Picking one of the films that contain indium by its surface energy

The goal is a surface energy of 0.49 J/m², within 0.03 J/m², among 12 films that contain indium. The candidates are calculated one by one with MACE-MPA-0 in MACE. The table below collects the mean nearest-neighbour distance for every candidate, taken from earlier calculations.

| candidate | crystal structure | film | mean nearest-neighbour distance (Å) |
|---|---|---|---|
| In2AsN(11-20) | P3m1 | 7.7 Å | 2.2652 |
| InTe(10-10) | NiAs type | 15.0 Å | 3.1048 |
| GaIn4Sb5(11-20) | R3m | 9.3 Å | 2.7907 |
| AlIn4SbP4(010) | Cm | 8.4 Å | 2.5003 |
| InBP2(11-20) | P3m1 | 3.7 Å | 2.0458 |
| InAs(001) | rock salt | 8.6 Å | 2.8154 |
| GaInAsN(11-20) | P3m1 | 5.7 Å | 2.0968 |
| In5Sb3AsP(11-20) | R3m | 6.7 Å | 2.6884 |
| InAlN2(110) | I-42d | 9.9 Å | 1.9298 |
| CrIn2TeO8(010) | Cmmm | 3.4 Å | 1.9874 |
| AlInCdO4(11-20) | R3m | 5.0 Å | 1.9608 |
| GaIn2Te3(100) | C2/m | 19.2 Å | 2.9721 |

Among films that contain indium, a larger mean nearest-neighbour distance has mostly gone together with a lower surface energy in earlier results. We use this to choose the next candidate. The search begins with InAs(001), at 0.31 J/m². Below target. The next choice is In5Sb3AsP(11-20), with a smaller mean nearest-neighbour distance of 2.6884 Å. Its result is 0.40 J/m². Drawing a straight line through the two latest results suggests a mean nearest-neighbour distance of roughly 2.5614 Å. The closest remaining crystal is AlIn4SbP4(010), at 2.5003 Å, which yields 0.51 J/m². This crystal meets the tolerance, and the search closes after three runs.